To find which of 10 crystals that contain yttrium reaches a band gap of 3.51 eV within 0.20 eV, the band gap is calculated for one candidate after another with optB88-vdW in VASP. The crystal structures had been relaxed beforehand with r2SCAN.

Known values of mean atomic mass for the candidates:

| candidate | structure | mean atomic mass (u) |
|---|---|---|
| YScO3 | R-3c | 36 |
| LaYGa2O6 | I-42m | 46 |
| YScO3 | Cm | 36 |
| Y2HfTiO7 | Cm | 47 |
| LuYTl6 | P4/mmm | 186 |
| Y3In2N5 | Immm | 57 |
| Ba2YTaO6 | P4/mmm | 64 |
| La2YAl3O9 | P4/mmm | 39 |
| Y2TaNbO8 | P2 | 48 |
| La2YTi3O9 | P4/mmm | 44 |

For crystals that contain yttrium, previous results link a higher mean atomic mass to a smaller band gap in most cases, which informs the next choice.

First calculated: Y2HfTiO7, at 2.77 eV.

To bring the value up, YScO3 (R-3c) is taken next, with a lower mean atomic mass of 36 u. It gives 3.81 eV.

A straight line through the last two results puts the target at a mean atomic mass of about 39 u. Of the remaining candidates, La2YAl3O9 comes nearest, with 39 u. It gives 3.34 eV.

This crystal meets the criterion, so no further candidates are checked.